Dependence of the density of states near the Fermi level of Mo (bcc) on thickness of a film with (110) faces

Calculations with r2SCAN in the unnamed code were used to find the thickness of a film with (110) faces at which Mo (bcc) has a density of states near the Fermi level of 0.74 states/eV per atom, within 0.01 states/eV per atom. Only the settings 6.7, 11.2, 15.6 and 20.1 Å can be computed.

A first calculation at 20.1 Å yielded 0.70 states/eV per atom. The search began at an extreme setting. That run gave a value below the target. All remaining candidates therefore lie on one side. The next run, at 15.6 Å, gives 0.71 states/eV per atom. The last change moved toward the target but fell short. A run further on, at 6.7 Å, gave 0.91 states/eV per atom. Because the target lies between the results for 6.7 Å and 15.6 Å, we chose 11.2 Å in between. This run gave 0.74 states/eV per atom. This meets the tolerance. In total, the search required four runs.

The table below lists all runs described above in the order in which they were performed.

```
thickness (Å)	DOS within 0.2 eV of the Fermi level (states/eV per atom)
20.1	0.70
15.6	0.71
6.7	0.91
11.2	0.74
```